Target: a mean nearest-neighbour distance of 2.879 Å for CsTlCl3 (Fm-3m), within 0.002 Å. Setting varied: biaxial strain in the (001) plane. Each run is calculated with r2SCAN in VASP 6.6.1. Only the settings -3, -2, -1 and 0 % are supported for runs.

The initial run is made at 0 % and gives 2.912 Å. -2 % is chosen next because the value is too high and stretching a crystal usually moves its atoms apart. The calculation returns 2.878 Å. The result matches the target 2.879 Å within the tolerance, so no further runs are needed. Interpolation between the runs places the exact value of 2.879 Å at about -1.94 %.